## Ba2H3Se6N (P-62m): adjusting share of Ba replaced by Sr to reach a wanted mean nearest-neighbour distance

For Ba2H3Se6N (P-62m), we look for the share of Ba replaced by Sr that brings the mean nearest-neighbour distance to 1.8912 Å, allowing a tolerance of 0.0010 Å. Each run is a calculation with r2SCAN in the unnamed code. The calculations are limited to a fixed set of settings, namely 0, 25, 50, 75 and 100 %, and no values in between are available.

The first calculation is done at 25 %. It gives 1.9074 Å. We are too high, but one run does not show which direction lowers the value. A second run at 75 % gives 1.8966 Å.

The last step went the right way but not far enough, so we go on to 100 %. This gives 1.8909 Å. That lies within the tolerance of the target, so the search ends here.